Using PBE+D3(BJ) in VASP 6.6.1, we calculate the change in volume per atom of 10 point defects in crystals that contain molybdenum one by one until a value of -1.860 %, within 0.100 %, is found.

Earlier calculations provide the distance to the site's neighbours for every candidate. These values are collected below.

```
candidate,crystal structure,defect,mean distance to neighbours (Å)
NbW2MoSe8,Pmm2,12.5% Sb,2.885
WMoTe2Se2,P-6m2,"12.5% Bi, +1.2% biaxial strain in the (0001) plane",2.873
W3MoS8,Pmm2,"Sb-doped, cell of 24 atoms",2.774
TiMoSe4,P-6m2,6.25% As,2.544
MoTe2,P2_1/m,25% In,3.014
NbMoSe2S2,P3m1,"Sb-doped, cell of 24 atoms",2.781
NbMo3Se4S4,P3m1,"As-doped, cell of 36 atoms",2.554
WMoP2Cl2,P3m1,"O-doped, cell of 24 atoms",2.044
MoSe2,R3m,"As-doped, −0.75% biaxial strain in the (0001) plane, cell of 36 atoms",2.537
Mo2TeSe3,P3m1,"V-doped, cell of 24 atoms",2.567
```

The choice of the next candidate follows a tendency seen in earlier results for point defects in crystals that contain molybdenum, where a larger distance to the site's neighbours mostly goes with a larger change in volume per atom.

1. We start with V-doped Mo2TeSe3, which gives -0.643 %.
2. With the result above the target, we continue with As-doped MoSe2, whose distance to the site's neighbours is smaller at 2.537 Å. It gives -1.876 %.

The search thus ends with this crystal, which meets the target within the tolerance.